Selecting by mean nearest-neighbour distance among crystals that contain yttrium

My question here is which of 14 crystals that contain yttrium reaches a mean nearest-neighbour distance of 2.906 Å, with a tolerance of 0.020 Å. I answered it by calculating candidates one after another with PET-MAD-S 1.6 in UPET.

The table below gives the mean atomic mass of every candidate, which was known before the search began.

| candidate | structure | mean atomic mass (u) |
|---|---|---|
| Y3Sc4N7 | R-3m | 38.90 |
| YSc2Al2N5 | Immm | 30.28 |
| Y2ScBN4 | P2/m | 36.20 |
| YGe3 | Cmcm | 76.70 |
| Ca2Y2P2C | P-6m2 | 47.42 |
| Y3ScAl2N6 | Pmmm | 37.47 |
| Y2InAs3 | P-6m2 | 86.23 |
| YScO3 | R3c | 36.37 |
| LaYAl2O6 | R32 | 37.78 |
| Y2GaInS6 | P-6m2 | 55.47 |
| YScInN3 | P3m1 | 48.45 |
| YIn2N3 | C2/c | 60.09 |
| LaYF6 | P2/m | 42.73 |
| LuYO3 | P6_3/mmc | 62.37 |

In earlier results for crystals that contain yttrium, the mean atomic mass and the mean nearest-neighbour distance have mostly risen together, a higher mean atomic mass going with a larger mean nearest-neighbour distance. I follow this trend in picking the next candidate.

The search starts with YGe3. Its mean nearest-neighbour distance is 2.606 Å. Too low. The next choice is therefore Y2InAs3, with a higher mean atomic mass of 86.23 u. Its result is 2.906 Å. This is the crystal I was looking for, so the search ends here, after two runs.